At which biaxial strain in the (0001) plane does the strain normal to the plane of NiSe2 (CdI2 type) reach 2.7 %, within 0.4 %? We answer this with r2SCAN+rVV10 calculations in the unnamed code. The available runs cover -2.4, -1.2, +1.2 and +2.4 %, and no other settings.

At -1.2 %, the first calculation gives 1.6 %. We move to -2.4 %, since the value so far is too low and a crystal that is stretched in a plane usually gets thinner across it. This run gives 3.4 %. The search ends without a match. The target of 2.7 % lies between the results for -2.4 % and -1.2 %, which are neighbours among the available settings, and both miss the tolerance. Of the two, -2.4 % comes closest with 3.4 %. Drawing a straight line between them puts the target at about -1.9 %.